### Which of the crystals of two elements has the wanted heat capacity at 300 K

The search covers 13 crystals of two elements, looking for a heat capacity at 300 K of 23.44 J/(K·mol of atoms) give or take 0.30 J/(K·mol of atoms). Each candidate is calculated in turn, with PBEsol in VASP. The volume per atom of every candidate is already known from earlier calculations. The values are these.

| candidate | structure | volume per atom (Å³) |
|---|---|---|
| RhTe | NiAs type | 19.47 |
| SiC | wurtzite | 10.36 |
| TiC | rock salt | 9.90 |
| CdF2 | fluorite | 13.09 |
| NiRu | R-3m | 12.03 |
| CuS2 | Pa-3 | 15.51 |
| MgF2 | rutile | 10.89 |
| TaIr3 | Cu3Au type | 14.66 |
| TaW | CsCl type | 16.53 |
| BaPd5 | P6/mmm | 18.68 |
| LiAl | Fd-3m | 15.85 |
| Ag3Au | Cu3Au type | 16.67 |
| LiAl3 | Cu3Au type | 16.03 |

Among crystals of two elements, a larger volume per atom has mostly gone with a higher heat capacity at 300 K in earlier results. The search uses this as a guide, within crystals of two elements. For RhTe, the first candidate, the heat capacity at 300 K is 25.16 J/(K·mol of atoms). Above the target, so the search moves to a smaller volume per atom. BaPd5, with 18.68 Å³, gives 25.16 J/(K·mol of atoms). Too high. The next candidate should have a smaller volume per atom, so Ag3Au (16.67 Å³) is tried. It gives 25.37 J/(K·mol of atoms). For Ag3Au, the result moved away from the target rather than towards it. Volume per atom is therefore not the whole story. The search continues. Since the value is too high, TaIr3 is chosen for its smaller volume per atom of 14.66 Å³. Its result is 24.40 J/(K·mol of atoms). A straight line through the two latest results meets the target at a volume per atom of about 12.67 Å³. CdF2 (13.09 Å³) is the nearest still untried, and it gives 23.17 J/(K·mol of atoms). This is the crystal in question, and the search ends.